Calculations with r2SCAN in VASP 6.6.1 serve to determine the biaxial strain in the (0001) plane at which In6PN5 (P3m1) reaches a strain normal to the plane of 1.17 %, within 0.10 %. Calculations can be carried out only at the following settings: -1.6, -0.8, +0.8 and +1.6 %.

The search starts at +0.8 %, which gives -0.61 %.

At this stage the value is too low. Given that a crystal that is stretched in a plane usually gets thinner across it, -0.8 % is the setting to try next, and it gives 0.60 %.

The last two runs, joined by a straight line, put the target near -1.55 %. -1.6 % is the closest available setting and gives 1.18 %.

This meets the target: at -1.6 % the result is 1.18 %, after three runs in total.